Task: determine the biaxial strain in the (001) plane for which the minimum direct gap of Ba2TiSnO6 (Fm-3m) equals 3.23 eV to within 0.01 eV, using PBEsol calculations in FLEUR. The available settings are -2.25, -1.5, -0.75 and 0 %. Runs cannot be performed anywhere else.

A first calculation at 0 % yields 3.05 eV. Since the first run was already at an end of the range and came out too low, all remaining settings lie on one side. -1.5 % is next and gives 3.19 eV. Linearly, the target would lie at about -1.93 %. The closest setting available is -2.25 %. It gives 3.23 eV. That lies within the tolerance, and the search is complete after three runs.